**Target minimum direct gap among crystals of space group P6_3mc**

Search over 8 crystals of space group P6_3mc for a minimum direct gap of 2.9 eV within 0.1 eV. Method: PBE0@PBE in GPAW, one candidate per run. The geometries come from an earlier relaxation with r2SCAN.

Already available for all candidates is the mean atomic mass:

```
candidate,mean atomic mass (u)
ZnTe,96
ZnHgS2,83
Ga3InN4,48
Cd4HgSe5,105
HfSiC2,58
NaSnP,58
ZnS,49
Cd3TeSe2,104
```

For crystals of space group P6_3mc, earlier results link a higher mean atomic mass mostly to a smaller minimum direct gap. The next candidate is picked accordingly.

The first candidate is HfSiC2, with a minimum direct gap of 2.5 eV.

Below the target, so a lower mean atomic mass is needed: Ga3InN4, at 48 u, gives 2.9 eV.

The result meets 2.9 eV within the tolerance, and this crystal is the one looked for.